## Finding the biaxial strain in the (010) plane at which TaVMoO8 (Cm) reaches a set volume per atom

The task is to find the biaxial strain in the (010) plane at which TaVMoO8 (Cm) has a volume per atom of 13.935 Å³, within 0.020 Å³. The runs use MACE-MPA-0 in MACE. The setting must be one of -2.25, -1.5, -0.75 and 0 %, as no other runs are possible.

A first calculation at -0.75 % yields 13.792 Å³. Here the value is too low. It is known that stretching a crystal usually gives it more volume, so 0 % is chosen next. The run gives 13.942 Å³. That result is close enough to the target of 13.935 Å³, and the search stops after two runs.